Which of 13 crystals that contain palladium has a longitudinal speed of sound of 3.5 km/s, within 0.1 km/s? We answer this by calculating candidates one by one with MACE-MPA-0 in MACE 0.3.16. We already know the mean atomic mass of every candidate, as the table below shows.

| candidate | structure | mean atomic mass (u) |
|---|---|---|
| Pd8Mo | I4/mmm | 105 |
| AuPd | P4/mmm | 152 |
| FeNi2Pd | P4/mmm | 70 |
| NiPd2RuSi8 | Cm | 50 |
| Fe2PdPt | P4/mmm | 103 |
| Co3Pd2 | C2/m | 78 |
| Ni5Cu4Pd3Sn4 | Pmmm | 84 |
| La3Pd3As4 | I-43d | 104 |
| CuPdSn | I4/mmm | 96 |
| PdPtSi2 | Pmn2_1 | 89 |
| PdPt2IrSi4 | Pm | 100 |
| MnFeNi5Pd | Immm | 64 |
| MgPd | CsCl type | 65 |

For crystals that contain palladium, a higher mean atomic mass mostly goes with a lower longitudinal speed of sound, as earlier results show. We use this to choose among the candidates. We begin with MgPd, which gives 4.4 km/s. Since the result is too high, we move to PdPt2IrSi4, whose mean atomic mass of 100 u is higher. Its result is 5.1 km/s. The result for PdPt2IrSi4 moved away from the target, against the rule of thumb, so the mean atomic mass is evidently not all that matters. Being above the target, this points to a higher mean atomic mass, so we try AuPd at 152 u. It yields 3.6 km/s. This is the crystal we wanted, and the search ended after three runs.